Target: a minimum direct gap of 1.884 eV for Zn2SiGeP4 (Pc), within 0.020 eV. Setting varied: biaxial strain in the (010) plane. Method: mBJ in VASP. Structure relaxation was done with r2SCAN prior to the calculations listed here. Values are available at 0, +1.2, +2.4 and +3.6 %. Other settings have no entries.

At +3.6 %, the first run gives 1.740 eV. The first run used a setting at one end of the range. Its result was too low. Only settings on one side are left. The next run uses +2.4 % and gives 1.880 eV. The result is within the tolerance, so no further run is needed.